The aim is to find the biaxial strain in the (100) plane at which InCu7O4 (C2/m) has a band gap of 0.146 eV, to within 0.007 eV. The runs use PBEsol in VASP. Only a fixed set of settings can be run here: -3, -2, -1 and 0 %.

We start at -1 % and get 0.246 eV. The value is above the target. To see which way the setting acts, we try -2 % and get 0.200 eV. Going by a straight line through the last two results, the target should be near -3.2 %. At -3 %, the nearest setting, we get 0.146 eV. Good enough. The search is finished.